The goal is to find which of 9 films with (11-20) faces has a surface energy of 1.273 J/m², within 0.050 J/m². The surface energy is calculated with SevenNet-l3i5 in SevenNet 0.13.0, one candidate at a time.

The next table shows one value per candidate. It is the mean nearest-neighbour distance, taken from earlier calculations.

```
candidate          crystal structure   film  mean nearest-neighbour distance (Å)
CoAgAs2(11-20)                 P-3m1  7.6 Å                                2.415
NbMoN2(11-20)                  P-6m2  7.3 Å                                2.081
SrAu2(11-20)                  P6/mmm  7.2 Å                                2.968
ZrNbC2(11-20)                   R-3m  9.7 Å                                2.170
AlCuTe2(11-20)                  R-3m  7.9 Å                                2.489
Li2AlGa2As(11-20)               P3m1  4.3 Å                                2.571
LaLuO3(11-20)                   P3m1  5.6 Å                                2.170
MgZn2Se3(11-20)                 P3m1  8.1 Å                                2.456
NiS(11-20)                 NiAs type  3.4 Å                                2.215
```

We use a trend to guide the search. For films with (11-20) faces, earlier results link a larger mean nearest-neighbour distance to a lower surface energy in most cases. For the first run, I chose LaLuO3(11-20). Its calculated surface energy is 1.034 J/m². Since the value is too low, the search moves to a smaller mean nearest-neighbour distance. The next candidate is NbMoN2(11-20), with 2.081 Å. It gives 1.291 J/m². The result lies within the tolerance. This crystal is the answer, found after two runs.